This entry determines, by calculations with SevenNet-0 in SevenNet 0.13.0, the biaxial strain in the (0001) plane that brings the volume per atom of MgTiBi2O6 (R-3) to 12.90 Å³ within 0.02 Å³. The available runs are limited to the settings 0, +0.5, +1 and +1.5 %.

At 0 %, the starting point, the result is 12.80 Å³.

The last value was too low, and stretching a crystal usually gives it more volume. Accordingly, +0.5 % is tried next and yields 12.90 Å³.

That result lies within the tolerance, and the search is complete.